Share of Ge replaced by Pb needed for a chosen mean nearest-neighbour distance in ScTaGe4 (F222)

We look for the share of Ge replaced by Pb at which ScTaGe4 (F222) has a mean nearest-neighbour distance of 2.9377 Å, within 0.0200 Å. The runs use PBE in CP2K. The available settings are 0, 25, 50, 75 and 100 %. No other settings can be run.

A first calculation at 50 % returns 2.8662 Å. This is too low. One run does not show which way to go, so we try 0 %. It gives 2.7065 Å.

The linear estimate is about 72 %. We use 75 %, the nearest setting, and obtain 2.9427 Å. The value is close enough. The search ends after three runs.